One candidate at a time, SevenNet-l3i5 calculations in SevenNet are used to find which of 13 crystals that contain zinc reaches a density of 5.200 g/cm³, to within 0.100 g/cm³. Candidates and their mean atomic masses, known in advance:

```
candidate	structure	mean atomic mass (u)
LiZnCu2	P4/mmm	50
ZnReS4	P2/m	63
MgZn3CdO5	Cm	41
Sr2MgZnF8	P4/mmm	35
MgZn2CdSn2O8	C2/m	45
MgZn2SnO4	C2/m	42
ZnP4	P2_1/c	38
Zr4Ti4ZnAg3	I4mm	79
La2TiZnO6	Fm-3m	49
ZnRh2O4	spinel	48
ZnSnAs2	I-42d	83
ZnSO4	F-43m	27
Mg3ZnO4	Cm	25
```

Previous results show that, for crystals that contain zinc, the mean atomic masses and densities mostly rise together: a higher mean atomic mass goes with a higher density. The choice was made accordingly.

ZnP4 is calculated first: 3.372 g/cm³.

This is too low, so a crystal with a higher mean atomic mass is taken next: ZnReS4, with 63 u. It gives 6.169 g/cm³.

A straight line through the last two results puts the target at a mean atomic mass of about 54 u. Of those left, LiZnCu2 comes nearest (50 u) and gives 6.487 g/cm³.

Departure from the rule of thumb at LiZnCu2: the result moved away from the target. More than the mean atomic mass is involved. The search is continued. To bring the value down, MgZn3CdO5 is calculated (mean atomic mass 41 u, lower): 5.206 g/cm³.

The crystal sought is therefore this one. No further candidates were examined.